### Setting the ionisation energy of GaSb (zinc blende) by means of thickness of a film with (110) faces

The task is to find the thickness of a film with (110) faces at which the ionisation energy of GaSb (zinc blende) reaches 4.58 eV, within 0.02 eV. Calculations with PBE in VASP 6.6.1 answer this. Calculations are available only at 4.4, 6.6, 8.8 and 11 Å.

The first run is at 8.8 Å. It gives 4.53 eV. This value is too low. One run does not show which way to go. A second run is therefore made at 4.4 Å. It gives 4.83 eV. The runs at 4.4 Å and 8.8 Å lie on either side of the target. A run at 6.6 Å follows. Its result is 4.59 eV. The result matches the target of 4.58 eV within the tolerance. No further run is needed.